# A search over the biaxial strain in the plane normal to [001] for a desired volume per atom in SnO (litharge)

Calculations with PBE+D3(BJ) in the unnamed plane-wave code are used to find the biaxial strain in the plane normal to [001] at which the volume per atom of SnO (litharge) matches 17.44 Å³, with a tolerance of 0.03 Å³. Runs were possible at -0.73, -0.38, 0, +1.21 and +1.8 % only, and the discussion below is confined to these settings.

The search begins at 0 %, where the result is 17.52 Å³. At -0.38 %, the calculation gives 17.43 Å³. This setting was selected because the preceding value was too high and because stretching a crystal usually gives it more volume. This is sufficiently close to the target value of 17.44 Å³, and the search ends here. By interpolation between the results, the setting for exactly 17.44 Å³ is estimated at about -0.338 %.